Among 12 crystals that contain silicon, we seek one with a formation energy of −0.619 eV/atom ± 0.060 eV/atom, computing candidates in turn with PBE using GPAW.

Each candidate's volume per atom, taken from earlier calculations, is listed in the table.

```
candidate           volume per atom (Å³)
Cu2HgSiTe4 (I-42m)                  28.8
ZrTaSi2Ge2 (P2)                     16.4
Si8Ge3C3 (Cm)                       16.7
HfTa3Si8 (Amm2)                     15.5
Si6Sn5C (Cm)                        22.3
ZrNiSi2 (Pmn2_1)                    14.5
WSi2 (I4/mmm)                       13.7
W2MoSi6 (C2/m)                      13.7
Hf5SiN8 (I-4)                       13.2
SiGe6Pb (Amm2)                      25.6
Si2GeO6 (C222)                      15.1
Ti5Si3 (P6_3/mcm)                   15.5
```

The choice is guided by earlier results for crystals that contain silicon: those with a larger volume per atom mostly have a higher formation energy.

The calculation begins with Hf5SiN8 and yields −1.291 eV/atom.

Since the value lies below the target, we turn to Si8Ge3C3, whose volume per atom is larger at 16.7 Å³. It gives 0.440 eV/atom.

The linear estimate is a volume per atom of about 14.6 Å³. ZrNiSi2, whose volume per atom is 14.5 Å³, comes nearest and gives −0.645 eV/atom.

This crystal fulfils the requirement, and the search is complete after three runs.